Calculations with r2SCAN in VASP are used to search 12 crystals that contain tellurium. The target is a mean nearest-neighbour distance of 2.66 Å, with a tolerance of 0.02 Å. One candidate is calculated at a time.

Each candidate is listed with its mean atomic mass, which is known beforehand.

```
candidate    structure  mean atomic mass (u)
CaPb2TeO6        Fm-3m                    68
SnBiSbTe4        I-4m2                   137
PtGeTeS            R3m                   107
ZrTe2             Pa-3                   115
Cd3HgTeSe3        P3m1                   113
Hg3Te2S          P-3m1                   148
Hg2PbTe2Se          Cm                   157
Pb4TeSe2S         Pmmm                   143
ZnHgTeS           Pmm2                   106
Sn4PbTe4Se      I4/mmm                   127
Hg4TeS3          P-4m2                   128
MgZnCdTeSe2     Cmc2_1                    81
```

Earlier results suggest a rule that holds for crystals that contain tellurium. Where the mean atomic mass is higher, the mean nearest-neighbour distance is mostly larger as well. We follow this rule in choosing candidates.

We begin with CaPb2TeO6. The result is 2.14 Å. The result lies below the target. We therefore turn to a crystal with a higher mean atomic mass: ZrTe2, at 115 u. Its value is 2.94 Å. A linear estimate from the last two results points to a mean atomic mass near 99 u. The closest candidate left is ZnHgTeS, with 106 u. Its value is 2.51 Å. A straight line through the two latest results suggests a mean atomic mass of about 109 u. Since PtGeTeS lies nearest, at 107 u, it is calculated next. The value is 2.65 Å. This is the crystal we were looking for.